Which biaxial strain in the (001) plane puts the mean nearest-neighbour distance of AlAs (zinc blende) at 2.441 Å, allowing 0.002 Å either way? Runs with PBEsol in VASP 6.6.1 provide the answer. The calculations could be run only at -3, -2, -1 and 0 %.

A first run at 0 % returns 2.460 Å.

So far the value is too high. Physics tells us that stretching a crystal usually moves its atoms apart. That points the search toward -2 %. The run there gives 2.444 Å.

The value moved toward the target but did not reach it. The next run, at -3 %, goes further. It gives 2.436 Å.

The search stops here with no setting that fits. Neighbouring settings -3 % and -2 % give results on either side of 2.441 Å. Neither is within the tolerance. Setting -2 % comes closest, with 2.444 Å. Linear interpolation puts the target at around -2.4 %.